Selection of a crystal with a target maximum zone-centre phonon frequency without LO shift from crystals of three elements

The question addressed here is which of 13 crystals of three elements has a maximum zone-centre phonon frequency without LO shift of 102.3 cm⁻¹, within 20.0 cm⁻¹. The maximum zone-centre phonon frequency without LO shift is calculated with PET-OMat-S in UPET 0.3.1, one candidate at a time.

Earlier calculations provide the bulk modulus for each candidate, as given in the following table.

```
candidate,structure,bulk modulus (GPa)
Zr2NiPt,P4/mmm,145.24
GaFeMo,I4mm,182.24
CrAgS2,R3m,73.65
Cu3AsP,Pmm2,85.62
Ni4Si3Ge,R3,162.94
ZrTa4N5,P-6m2,308.20
Co10NiRh5,Pm,125.47
Ta4VC5,R-3m,307.64
In2CuSn,P4/mmm,50.39
NbV4C5,I4/mmm,274.28
MnMoH,P3m1,196.86
MgCd4Se5,R3m,44.71
FeCoPd2,Pmm2,164.15
```

Within crystals of three elements, earlier results show a higher maximum zone-centre phonon frequency without LO shift mostly accompanying a higher bulk modulus, which guides the selection.

The first candidate is FeCoPd2, whose maximum zone-centre phonon frequency without LO shift comes out as 228.7 cm⁻¹. As the value exceeds the target, the next candidate is chosen with a lower bulk modulus. This is Co10NiRh5 (125.47 GPa), which yields 267.4 cm⁻¹. The result for Co10NiRh5 does not follow the rule of thumb, as it moved away from the target. The bulk modulus is therefore not all that matters, and the search is continued. With the value too high, In2CuSn is chosen next for its lower bulk modulus of 50.39 GPa. Its result is 109.4 cm⁻¹. This crystal is the one looked for, and no further candidates need to be examined.